Our task concerns TiB2 (P6/mmm). We look for the share of Ti replaced by Nb at which its entropy at 298 K is 10.03 J/(K·mol of atoms), within 0.20 J/(K·mol of atoms). The calculations use PBEsol and run in Quantum ESPRESSO. Only the following settings can be chosen for a run: 0, 33.3, 66.7 and 100 %.

Our starting point is 100 %. There the calculation gives 13.05 J/(K·mol of atoms). The first run sat at one end of the range of settings, and its result came out too high. That leaves settings on one side only. The next run, at 66.7 %, gives 11.27 J/(K·mol of atoms). Let us use a straight line through the last two results. It suggests about 44 %. The closest setting we can run is 33.3 %. The result there is 10.13 J/(K·mol of atoms). We have hit the target within the tolerance. The search is over.